The target is a density of states near the Fermi level of 0.737 states/eV per atom for NbAlCoRu (P4mm), with a tolerance of 0.008 states/eV per atom. The setting to be varied is the biaxial strain in the (001) plane. All runs use LDA in Elk 10.4.9. Before these calculations, all structures were relaxed with PBEsol. Only the settings -2.4, -1.6, -0.8 and 0 % can be computed. Values between them are not available.

The search starts at -2.4 %, which gives 0.873 states/eV per atom. The value from the first run is too high. That run used the outermost setting, so nothing lies further in that direction. We therefore turn to -1.6 %, and obtain 0.806 states/eV per atom.

A straight line through the two latest results suggests about -0.78 %. Since -0.8 % is the nearest setting, we run there. It gives 0.752 states/eV per atom. The value approached the target without reaching it. We therefore go on to 0 %, which yields 0.714 states/eV per atom. Neither -0.8 % nor 0 % gives a result within the tolerance, although the target of 0.737 states/eV per atom lies between them. No other setting lies in between. The closest result is 0.752 states/eV per atom, from -0.8 %. A straight line between the two points meets the target near -0.48 %.